Finding a crystal with a set elastic constant C33 among crystals that contain titanium

Runs with PET-OMat-S in UPET are used to find a crystal with an elastic constant C33 of 187 GPa, within 10 GPa. There are 13 crystals that contain titanium to choose from, and they are calculated one at a time. The table shows the volume per atom for each candidate. These values were obtained in earlier calculations.

| candidate | structure | volume per atom (Å³) |
|---|---|---|
| HfTiCu2Ge2 | I4mm | 15.517 |
| Ti4V2CN | P-3m1 | 13.146 |
| Ti2Ta2Co5Ni | P4mm | 13.255 |
| Ti2FeNiO6 | R3 | 10.640 |
| TiCuIrW | P4mm | 14.609 |
| Ti2NbAlRu4 | R-3m | 14.764 |
| TiCoCuPd | P4mm | 13.360 |
| SmTi2AlN | P4/mmm | 17.214 |
| TiAlPt2 | P4/mmm | 15.058 |
| TiAs | P6_3/mmc | 17.456 |
| TiNb2N3 | I4/mmm | 10.633 |
| TiSiO4 | I-4m2 | 10.347 |
| Hf2TiCrN4 | P-3m1 | 10.915 |

Among crystals that contain titanium, a larger volume per atom mostly goes with a lower elastic constant C33. The search uses this to pick candidates.

A first calculation for TiAlPt2 yields an elastic constant C33 of 253 GPa.

This is above the target. The next crystal is SmTi2AlN, whose volume per atom of 17.214 Å³ is larger. It gives 240 GPa.

The value is above the target. The next candidate should have a larger volume per atom. TiAs has 17.456 Å³, and it gives 192 GPa.

This value is close enough to the target. No further crystal is checked.